The task is to find which of 12 crystals of space group C2 that contain sulfur has an effective electron mass of 0.82 mₑ, to within 0.03 mₑ. We work through the candidates one by one. The calculations use PBE in CP2K.

Earlier calculations give the band gap for each candidate. They are listed in the table below.

| candidate | band gap (eV) |
|---|---|
| Na6TeSCl2 | 2.07 |
| Ge2SnS6 | 1.28 |
| BiSbS3 | 1.04 |
| Zr2TeS3 | 1.18 |
| SiGeS2O2 | 2.38 |
| Li6HS2Cl | 3.45 |
| Cd6TeSe3S2 | 0.51 |
| Lu2Y2S5O | 2.32 |
| Ge2Se3S | 1.62 |
| Cu6HS2Cl | 0.30 |
| Sn2TeS3 | 1.26 |
| Si3SO8 | 4.14 |

Earlier results for crystals of space group C2 that contain sulfur show a trend. Those with a larger band gap mostly have a larger effective electron mass. I used this to choose the next candidate.

We start with Cu6HS2Cl. The result is 0.28 mₑ. Since the result is too low, we look for a larger band gap. Ge2Se3S has 1.62 eV. Its result is 0.83 mₑ. This is within the tolerance. So this crystal is the one, found after two runs.